The aim is to find, among 13 crystals that contain germanium, one with a mean nearest-neighbour distance of 2.617 Å, within 0.040 Å. Candidates are calculated one by one with LDA in SIESTA. Each candidate's mean atomic mass is available in advance, as listed here.

| candidate | structure | mean atomic mass (u) |
|---|---|---|
| SiGe5Sn2 | P3m1 | 78.6 |
| GeSn2Se6 | P-31m | 87.1 |
| YInGe2O7 | C2 | 41.9 |
| Ga4GeTe7 | P-3m1 | 103.7 |
| GeAs2Te2S2 | R3m | 77.4 |
| SiGe3Sn2N8 | C2 | 42.5 |
| PdGe2 | Cmce | 83.9 |
| HfSi2GeSe8 | P3m1 | 78.3 |
| GePN3 | Amm2 | 29.1 |
| Zr3Ta3Ge2C4 | P3m1 | 84.2 |
| CoNiSiGe | Pmc2_1 | 54.6 |
| Ir4SiGe3 | Pm | 126.9 |
| GeSnBi2Se5 | R3m | 111.6 |

Trend from earlier results, limited to crystals that contain germanium: higher mean atomic mass, mostly larger mean nearest-neighbour distance. Candidates are picked accordingly.

For CoNiSiGe, the first candidate, the mean nearest-neighbour distance comes out as 2.270 Å.

Too low. The next choice is SiGe5Sn2, whose mean atomic mass is higher at 78.6 u. It yields 2.492 Å.

A linear estimate from the last two results gives a mean atomic mass of about 92.1 u. The closest remaining candidate is GeSn2Se6 (87.1 u), which yields 2.643 Å.

This is the crystal that was looked for, after three runs.